Which biaxial strain in the (110) plane gives Ba2HfO4 (I4/mmm) the wanted mean nearest-neighbour distance

This entry records a search over biaxial strain in the (110) plane for Ba2HfO4 (I4/mmm). The target is a mean nearest-neighbour distance of 2.2367 Å, within 0.0010 Å, and each run is a PBEsol calculation in VASP. The available runs cover -1, -0.5, 0, +0.5 and +1 % and nothing in between.

My first calculation is at −1 %. It gives 2.2148 Å. At this point the value was too low, and it is known that stretching a crystal usually moves its atoms apart. Following that, I tried −0.5 %, which gave 2.2220 Å. By a linear estimate from the last two runs, the target lies near +0.52 %. I run the closest available setting, +0.5 %, and get 2.2368 Å. That is within the tolerance, so I ended the search here after three runs.